### Search over biaxial strain in the (001) plane for a chosen in-plane stress of Pb5Te3Se2 (C2/m)

Target: an in-plane stress of -0.805 GPa for Pb5Te3Se2 (C2/m), within 0.100 GPa. Calculations with PBEsol in VASP search over biaxial strain in the (001) plane. The search is limited to runs at -1, -0.5, +0.5 and +1 %.

Run one: -0.5 %, with -0.506 GPa.

Because more stretching needs more tensile stress, a value that is too high points to -1 %. That setting gives -1.035 GPa. Neither -1 % nor -0.5 % gives a result within tolerance of the target, -0.805 GPa, although the target lies between their results. The nearer one is -1 % (-1.035 GPa). By a straight line between the two, the target would be reached at about -0.78 %.